A transverse speed of sound of 3.89 km/s, within 0.10 km/s, is targeted for InN (zinc blende) by varying the share of In replaced by Al. All runs were made in Quantum ESPRESSO with PBE. The available settings are limited to 25, 50, 75 and 100 %.

The first run, at 75 %, gives 4.67 km/s. The value is above the target. Since a single run does not show which way to go, a second one was made at 100 %, giving 6.13 km/s. A linear estimate from the last two runs puts the target at about 62 %. The closest setting available, 50 %, was used and gives 3.82 km/s. The result is close enough to the target of 3.89 km/s, and three runs were needed in total.